Selection of a crystal by band gap from crystals that contain oxygen

Which of 9 crystals that contain oxygen has a band gap of 1.79 eV, within 0.06 eV? To answer this, r2SCAN calculations in VASP were run for one candidate at a time.

Each candidate's mean nearest-neighbour distance, as obtained in earlier calculations, is given in the following table.

| candidate | mean nearest-neighbour distance (Å) |
|---|---|
| ZrHfGe2O6 (Pmm2) | 2.0447 |
| TaNO (C2/m) | 1.9471 |
| Na3TiCo2O6 (C2/m) | 2.0776 |
| ZrTi3O8 (P-42m) | 1.9078 |
| LuTaO4 (Imm2) | 1.9928 |
| HfTi3O8 (I-42m) | 1.8991 |
| NaScSe2O6 (Pnma) | 1.8177 |
| Li2TeO4 (Cmcm) | 1.8730 |
| La2ScFeO6 (R-3) | 2.0964 |

For crystals that contain oxygen, earlier results indicated that the band gap was mostly smaller when the mean nearest-neighbour distance was larger. Candidates were picked on that basis.

Candidate 1, ZrTi3O8, gave a band gap of 2.84 eV. Since the value exceeded the target, La2ScFeO6 was chosen for its larger mean nearest-neighbour distance of 2.0964 Å. Its result was 1.45 eV. The last two results, joined by a straight line, pointed to a mean nearest-neighbour distance of about 2.0503 Å. Among the remaining crystals, ZrHfGe2O6 was closest at 2.0447 Å, giving 1.67 eV. Below target, so the search moved to a smaller mean nearest-neighbour distance: LuTaO4 (1.9928 Å) gave 2.67 eV. After four runs, no crystal was found. The results and the search rule placed the mean nearest-neighbour distance of the wanted crystal between 1.9928 Å and 2.0447 Å, and none of the remaining candidates lay in that interval. The nearest value came from ZrHfGe2O6, with 1.67 eV.